### CsCl (rock salt): pressure needed for a given volume per atom

At which pressure does CsCl (rock salt) have a volume per atom of 41.2 Å³? Tolerance 0.4 Å³. Runs use PBE in CP2K 2026.2. The available settings are 0, 1, 2, 3 and 4 GPa. Nothing in between can be run.

At 4 GPa the value is 36.9 Å³. Value too low at this point. Pressure lowers the volume per atom, so we try 3 GPa next. The run gives 38.2 Å³.

By a straight line through the last two points, the target lies at about 0.7 GPa. The run at 1 GPa, the closest setting available, gives 42.0 Å³. Bracketed between 1 GPa and 3 GPa. At 2 GPa: 39.8 Å³. 1 GPa and 2 GPa are neighbours, and the target of 41.2 Å³ falls between their results. Neither is close enough. The search ends without a match. Best is 1 GPa, at 42.0 Å³. Linear interpolation gives about 1.4 GPa for the target.